We searched for the thickness of a film with (110) faces that gave CdSe (zinc blende) a minimum direct gap of 1.29 eV, within 0.02 eV. The calculations used revPBE in GPAW. A prior relaxation with PBE supplied the crystal structures. The available settings were 6.6, 8.8, 11 and 13.2 Å. No others could be used.

The search began at 8.8 Å, which gave 1.42 eV. That was too high. One run did not show which way to go, so we tried 11 Å. It gave 1.28 eV. That fell within the tolerance. No further run was needed.